We look for the biaxial strain in the (001) plane at which Al2GaIn3Sb6 (P-4m2) has a volume per atom of 33.23 Å³, within 0.05 Å³, and run MACE-MPA-0 calculations in MACE to find it. A run is possible at -2, -1, 0, +1 and +2 %, and at no setting in between or beyond.

We start at 0 % and obtain 32.83 Å³.

Because the value is too low and stretching a crystal usually gives it more volume, the search chooses +2 % next. That run returns 33.33 Å³.

The target lies between the results at 0 % and +2 %, so the next run goes to +1 %, between them. It gives 33.08 Å³.

The search ends without a match. The target of 33.23 Å³ lies between the results for the neighbouring settings +1 % and +2 %, yet both miss the tolerance. Of the two, +2 % comes closest with 33.33 Å³. Linear interpolation puts the target at roughly +1.6 %.

All runs mentioned above appear in the table below, from first to last.

| strain (%) | volume per atom (Å³) |
|---|---|
| 0 | 32.83 |
| 2 | 33.33 |
| 1 | 33.08 |